### The strain along [11-20] under uniaxial stress at which WMoTe2SeS (P3m1) reaches a given band gap

The target is a band gap of 0.460 eV for WMoTe2SeS (P3m1), within 0.004 eV. The setting to vary is the strain along [11-20] under uniaxial stress. Each run uses LDA in SIESTA 5.4.2. Relaxation of the structures was done earlier, with rev-vdW-DF2. We can run the calculation at -1.6, -0.8, 0, +0.8 and +1.6 % only.

The calculation at 0 % comes first. It gives 0.494 eV. This is above the target. With only one run, the direction is unclear. So we also run at +0.8 %. The result is 0.459 eV. The result is close enough to 0.460 eV. The search ends after two runs.